Searching among crystals that contain tantalum for a given formation energy

Which of 11 crystals that contain tantalum has a formation energy of -2.32 eV/atom, within 0.10 eV/atom? To answer this, we calculate the formation energy of one candidate after another with PBEsol in VASP. For each candidate, the mean nearest-neighbour distance has already been calculated. The table gives these values.

| candidate | structure | mean nearest-neighbour distance (Å) |
|---|---|---|
| ZrTiTa2Si4 | Pm | 2.506 |
| TiTaO4 | I-4m2 | 1.992 |
| Ti2TaVMo2 | Imm2 | 2.687 |
| TaWC2 | P4/mmm | 2.197 |
| TaNbMoP3 | R3 | 2.486 |
| TaVSi2 | P-6m2 | 2.422 |
| Ta2Nb3C5 | R-3m | 2.218 |
| HfTaSi4 | F222 | 2.578 |
| Ta3Nb3Ge2 | R32 | 2.630 |
| TaAlPb2O6 | P4/mmm | 2.083 |
| HfTa2Si2Ge4 | P2 | 2.621 |

The choice is guided by a tendency seen in earlier results for crystals that contain tantalum: a larger mean nearest-neighbour distance mostly goes with a higher formation energy. The search starts at TaVSi2, whose calculated formation energy is 0.32 eV/atom. Since the value is too high, the next candidate should have a smaller mean nearest-neighbour distance. We choose TiTaO4 (1.992 Å), which gives -2.94 eV/atom. Assuming a straight-line relation between the last two results, we arrive at a mean nearest-neighbour distance of about 2.074 Å. Taking TaAlPb2O6, at 2.083 Å the nearest remaining, we find -2.31 eV/atom. This crystal is therefore the one sought, and the search ends here.